# Search for the strain along [010] under uniaxial stress that gives AlGaAsP (Pm) a target minimum direct gap

At which strain along [010] under uniaxial stress does AlGaAsP (Pm) have a minimum direct gap of 1.23 eV? A deviation of up to 0.02 eV is accepted. The search uses PBEsol calculations run in VASP 6.6.1. Calculations can be performed at -4.5, -3, -1.5 and 0 % and at no other setting.

The first setting is 0 %. It yields 1.32 eV. Step one took the extreme setting. The value came out too high. This leaves settings on a single side. -1.5 % is chosen next. The result is 1.23 eV. The tolerance is met. The search concludes with two runs in total.